Tuning the transverse strain of Li3In (Fm-3m) by strain along [110] under uniaxial stress

The aim was to find the strain along [110] under uniaxial stress at which Li3In (Fm-3m) attained a transverse strain of −1.02 % within 0.20 %. Calculations were performed with SevenNet-0 in SevenNet. Only the settings -3, -1.5, +1.5 and +3 % were available for the calculations.

At −3 %, the initial run resulted in 2.16 %.
Because a crystal that is stretched in one direction usually shrinks across it and the last result was too high, the search proceeded to −1.5 %. This run gave 1.09 %.
A linear estimate based on the last two runs gave about +1.5 %, and the next calculation was made at the nearest setting, +1.5 %. It gave −0.58 %.
Since the last change was in the correct direction but too small, we continued to +3 % and obtained −1.00 %.
The target of −1.02 % was thus met within the tolerance, and no further runs were made.

Each run reported above appears in the table below, listed in the order in which it was made.

```
strain (%),transverse strain (%)
-3,2.16
-1.5,1.09
1.5,-0.58
3,-1.00
```